Which pressure gives Al2PN (P3m1) the wanted mean nearest-neighbour distance

Using VASP 6.6.1 with r2SCAN, we vary the pressure for Al2PN (P3m1) until its mean nearest-neighbour distance comes to 1.9653 Å, within 0.0030 Å. Calculations can be done at 0, 5, 10 and 15 GPa only, which sets the resolution of the answer.

We start at 0 GPa and obtain 2.0216 Å. The current result is too high, and pressure usually brings the atoms closer together. The search accordingly continues with 5 GPa and obtains 2.0005 Å.

A linear estimate from the last two runs puts the target near 13.3 GPa. We run at 15 GPa, the closest available setting, and obtain 1.9656 Å. With this, the target is met and the search is complete.

Below, the runs described above are listed in the sequence in which they were made.

| pressure (GPa) | mean nearest-neighbour distance (Å) |
|---|---|
| 0 | 2.0216 |
| 5 | 2.0005 |
| 15 | 1.9656 |